The share of P replaced by As at which the lattice parameter c of CaAgP (P-62m) reaches 4.261 Å, within 0.005 Å, is sought by calculations with PET-OMat-S in UPET. No settings other than 0, 33.3, 66.7, 83.3 and 100 % were considered in the runs.

A first run at 0 % gives 4.189 Å. A value that is too low was obtained in the first run, which used the extreme setting. Only one side is therefore left, and 66.7 % is run next, giving 4.264 Å.

The target of 4.261 Å is met within the tolerance, and the search is stopped. For exactly 4.261 Å, interpolation between the runs suggests a setting of about 64.0 %.